Which of 9 crystals that contain germanium has a band gap of 4.0 eV, within 0.1 eV? The band gap is calculated with GLLB-SC in GPAW 26.7.0, one candidate at a time. The atomic positions and cell shapes come from a prior relaxation at the PBE level. The candidates are listed below together with their mean atomic mass, which is known beforehand.

| candidate | structure | mean atomic mass (u) |
|---|---|---|
| Ge2SiN4 | Imma | 32.8 |
| ZnGeP2 | I-42d | 50.0 |
| Hf2GeN4 | P2_1/m | 69.4 |
| HfSi4GeN8 | I-4 | 34.0 |
| GeSnC2 | P6_3mc | 53.8 |
| Zr3Ge3N8 | C2 | 43.1 |
| GeO2 | P4_2/mnm | 34.9 |
| Ge4SnTe4S | Cm | 95.2 |
| GeSnO4 | P-4m2 | 42.6 |

The choice of candidates is guided by a trend seen in earlier results for crystals that contain germanium, in which a higher mean atomic mass is mostly accompanied by a smaller band gap. The first candidate is Hf2GeN4, whose band gap comes out as 2.9 eV. Since the value is too low, the next candidate should have a lower mean atomic mass. GeSnC2, with 53.8 u, gives 1.7 eV. With GeSnC2, the value moved in the wrong direction, a reminder that the mean atomic mass is only a rough guide. The search proceeds. Since the value is too low, the next candidate should have a lower mean atomic mass. Ge2SiN4, with 32.8 u, gives 3.9 eV. That matches the target of 4.0 eV, so this crystal is the one being looked for.